Which of 12 crystals that contain molybdenum has a density of 6.67 g/cm³, within 0.09 g/cm³? We calculate the density one candidate at a time with r2SCAN+D3(BJ) in GPAW 26.7.0. For all candidates, the mean atomic mass is available beforehand:

```
candidate   structure  mean atomic mass (u)
Mo4TeSe3S4         Pm                 73.05
NbMoTeSe3        P3m1                 92.23
ReWMoS6            Cm                 73.15
MoSe2        P6_3/mmc                 84.63
Ti2WMoS8           Pm                 52.67
CdMoTeO6      P-42_1m                 47.99
MoS2         P6_3/mmc                 53.36
TiMoS4            R3m                 45.34
NbMoTe2Se2       P3m1                100.33
Ta2WMoS8         Pmm2                 74.85
ReMo3Te4S4         Pm                 92.73
TaMoSn2S8        Pmm2                 64.23
```

The choice of the next candidate follows a trend seen in earlier results for crystals that contain molybdenum: a higher mean atomic mass mostly accompanies a higher density.

1. The search begins with CdMoTeO6. Its calculated density is 5.78 g/cm³.
2. The value is too low. Next comes TaMoSn2S8, with a higher mean atomic mass of 64.23 u, giving 5.06 g/cm³.
3. Contrary to the expected trend, TaMoSn2S8 moves the result away from the target. The mean atomic mass is clearly not the whole story. To raise the result, the search moves to a higher mean atomic mass with ReMo3Te4S4 (92.73 u), which gives 7.26 g/cm³.
4. Drawing a straight line through the last two results suggests a mean atomic mass near 85.09 u. The nearest remaining candidate is MoSe2 (84.63 u), giving 6.89 g/cm³.
5. A linear estimate from the last two results places the target near a mean atomic mass of 79.81 u. The closest remaining candidate, Ta2WMoS8 at 74.85 u, yields 6.65 g/cm³.

This crystal meets the target of 6.67 g/cm³ within the tolerance, so the search stops here.